## Searching over biaxial strain in the (0001) plane for a target density in VW4N5 (P-6m2)

The task is to find the biaxial strain in the (0001) plane at which VW4N5 (P-6m2) has a density of 14.57 g/cm³. A result within 0.02 g/cm³ counts. We use PBE in VASP 6.6.1. The available settings are -2.25, -1.5, -0.75 and 0 %. No values in between can be computed here.

Our starting point is −1.5 %. There the value is 14.43 g/cm³. Physics tells us that stretching a crystal usually lowers its density. The value is too low, so we step to −2.25 %. The result is 14.58 g/cm³. That meets the tolerance. No further runs are needed. Between the runs, interpolation places exactly 14.57 g/cm³ near −2.200 %.